The task is to find, among 11 crystals that contain barium, a crystal with a refractive index of 2.359, to within 0.030. Each candidate is calculated separately with PBEsol in VASP 6.6.1.

The minimum direct gap of each candidate has been calculated before. These results are collected below.

```
candidate   structure  minimum direct gap (eV)
BaCaMgTeO6      F-43m                    2.395
Ba2S3          I4_1md                    1.496
Ba2NbBiO6        I4/m                    2.188
BaSrHf2O6         R3m                    3.620
BaTiO3           P3m1                    2.122
BaMgC2O6         R-3m                    4.111
BaTiPbO4         I4mm                    2.022
Ba2LaSbO6       Fm-3m                    4.143
BaCaC2O6         R-3m                    4.175
Ba2SrO3          Cmcm                    2.627
K2BaMgP2O8      P-3m1                    5.548
```

In earlier results for crystals that contain barium, crystals with a larger minimum direct gap mostly show a lower refractive index. The choice of candidate follows this trend. We begin with K2BaMgP2O8. Its refractive index comes out as 1.711. Too low. To bring the value up, we move to a smaller minimum direct gap. The next candidate is BaSrHf2O6 with 3.620 eV, and it gives 2.140. From the last two points, a straight line gives a minimum direct gap of about 2.636 eV for the target. We pick Ba2SrO3, whose minimum direct gap of 2.627 eV is nearest, and obtain 2.120. The result for Ba2SrO3 moved away from the target, against the rule of thumb. So the minimum direct gap is not all that matters. The search goes on. We are below the target, so the next crystal should have a smaller minimum direct gap. Ba2S3 fits, with 1.496 eV, and gives 2.376. That is close enough to 2.359, and the search ends with this crystal.